Exercise: setting the density of InP (zinc blende) by changing the pressure

We want to know at which pressure the density of InP (zinc blende) comes to 4.765 g/cm³, allowing 0.010 g/cm³ either way. PBEsol calculations in ABINIT will tell us. Keep in mind that runs exist for 0, 1, 2 and 3 GPa only.

We start at 2 GPa and get 4.897 g/cm³. We move to 1 GPa, since the value so far is too high and pressure raises the density. This run gives 4.832 g/cm³. The linear estimate from the last two runs is about 0.0 GPa. Of the available settings, 0 GPa is nearest. It gives 4.762 g/cm³. That is close enough to the target of 4.765 g/cm³, and we stop after three runs.